This search looked for a crystal among 12 crystals of space group I-42m whose band gap came to 1.8 eV within 0.1 eV, calculating each candidate in turn with r2SCAN in the unnamed plane-wave code.

The table below gave the known mean atomic mass of each candidate.

```json
[
  {"candidate": "K2NaSbS4", "mean atomic mass (u)": 43.90},
  {"candidate": "KMg2GaS4", "mean atomic mass (u)": 35.71},
  {"candidate": "TlCd2AgSe4", "mean atomic mass (u)": 106.62},
  {"candidate": "ZnGa2SiN4", "mean atomic mass (u)": 36.12},
  {"candidate": "GaTlCu2S4", "mean atomic mass (u)": 66.18},
  {"candidate": "Cu2HgGeTe4", "mean atomic mass (u)": 113.84},
  {"candidate": "K3NbO8", "mean atomic mass (u)": 28.18},
  {"candidate": "Sc2CuAgS4", "mean atomic mass (u)": 48.70},
  {"candidate": "CdCu2SiS4", "mean atomic mass (u)": 49.48},
  {"candidate": "Al4GeSb2Se", "mean atomic mass (u)": 62.88},
  {"candidate": "CdAg2SnSe4", "mean atomic mass (u)": 95.34},
  {"candidate": "TaCu3S4", "mean atomic mass (u)": 62.48}
]
```

Among crystals of space group I-42m, a higher mean atomic mass had mostly gone with a smaller band gap in earlier results, and the candidates were chosen accordingly.

The first candidate, KMg2GaS4, gave a band gap of 3.4 eV. The value lay above the target. GaTlCu2S4, with a higher mean atomic mass of 66.18 u, was calculated next and gave 0.0 eV. A linear estimate through the last two results suggested a mean atomic mass near 50.05 u. The nearest remaining candidate, CdCu2SiS4 at 49.48 u, yielded 1.4 eV. From the last two results, a straight line gave a mean atomic mass of roughly 44.71 u for the target. K2NaSbS4, with 43.90 u, was nearest among those left and gave 2.7 eV. A linear estimate from the last two results placed the target near a mean atomic mass of 47.76 u. The closest remaining candidate was Sc2CuAgS4, at 48.70 u, which gave 1.6 eV. The search ended without a match. From the results so far and the rule that guided the search, the wanted crystal was expected to have a mean atomic mass between 43.90 u and 48.70 u, but none of the untried candidates fell in that range. The closest result was that of Sc2CuAgS4, at 1.6 eV.